# Screening crystals that contain titanium for a prescribed longitudinal speed of sound

We search 9 crystals that contain titanium for a longitudinal speed of sound of 5.3 km/s, allowing a tolerance of 0.1 km/s. Each candidate is treated individually with MACE at the MACE-MPA-0 level. The following table gives the known mean atomic mass for all candidates.

| candidate | mean atomic mass (u) |
|---|---|
| Sr3Ti2RuO9 (P4/mmm) | 40.2 |
| HfTi2VO8 (Pm) | 37.8 |
| MgTi4MnO8 (F-43m) | 28.5 |
| TiTaCo (P3m1) | 95.9 |
| TiCr2MoN4 (P2/m) | 38.0 |
| BaTiSe3 (cubic perovskite) | 84.4 |
| Hf2TiNiSi4 (Pm) | 72.0 |
| TiTaSi2 (Pmc2_1) | 71.2 |
| TiO2 (Fd-3m) | 26.6 |

The choice of the next candidate is informed by earlier results for crystals that contain titanium, in which the longitudinal speed of sound tends to be lower where the mean atomic mass is higher. We begin with TiCr2MoN4, for which the longitudinal speed of sound comes out as 6.9 km/s. The result being too high, the search proceeds to TiTaSi2, whose mean atomic mass of 71.2 u is higher. It returns 6.1 km/s. The value lies above the target. The next candidate, BaTiSe3, has a higher mean atomic mass of 84.4 u and gives 3.8 km/s. Drawing a straight line through the last two points, the target corresponds to a mean atomic mass near 75.8 u. Of those left, Hf2TiNiSi4 is closest at 72.0 u, and its result is 5.3 km/s. Accordingly, this is the crystal in question, and the search ends here.